The question considered here is which biaxial strain in the (0001) plane gives BaNaVF6 (P312) a volume per atom of 16.706 Å³, to within 0.010 Å³. It is answered with HSE06 calculations carried out in VASP 6.6.1. The set of settings at which calculations were possible is limited to -1, -0.5, 0, +0.5 and +1 %.

The starting point is 0 %, for which the calculation returns 16.575 Å³.

The search has so far produced a value that is too low. As stretching a crystal usually gives it more volume, the next run is made at +1 %, which returns 16.708 Å³. This value meets the target of 16.706 Å³ within the tolerance, so no further runs are required.